To find the biaxial strain in the (001) plane that brings the in-plane stress of HfO2 (rutile) to -5.68 GPa (within 1.00 GPa), a series of PBE calculations was run in Quantum ESPRESSO. Runs are available only at -3, -1.5, +1.5 and +3 %.

First, at +3 %: 9.60 GPa.

At this stage the value is too high. Given that more stretching needs more tensile stress, -1.5 % is the setting to try. It returns -5.55 GPa.

This lies within tolerance of the target of -5.68 GPa, and the search ends after two runs.